Exercise: finding a target effective hole mass among single layers

The task is to find, among 9 single layers, one with an effective hole mass of 6.7 mₑ within 0.1 mₑ. Candidates are calculated one after another using PBEsol in GPAW with local orbitals.

Earlier calculations have already provided the band gap for all the candidates, which are listed here.

| candidate | band gap (eV) |
|---|---|
| W2MoSe6 | 1.603 |
| In5SbSe9 | 0.427 |
| ZnSn3O4 | 2.552 |
| W2MoTe6 | 1.149 |
| GeS | 1.310 |
| NbAgCl6 | 1.191 |
| Ga5SbSe9 | 1.123 |
| MgSn3O4 | 2.585 |
| Bi5SbSe9 | 0.694 |

Among single layers, a larger band gap has mostly gone with a larger effective hole mass in earlier results. This helps us decide which candidate to try.

For Ga5SbSe9, the first candidate, the calculated effective hole mass is 0.4 mₑ.

Too low. A larger band gap should help, so MgSn3O4 is next, with a band gap of 2.585 eV. It gives 6.7 mₑ.

That is within the tolerance, so the search ends here after two runs.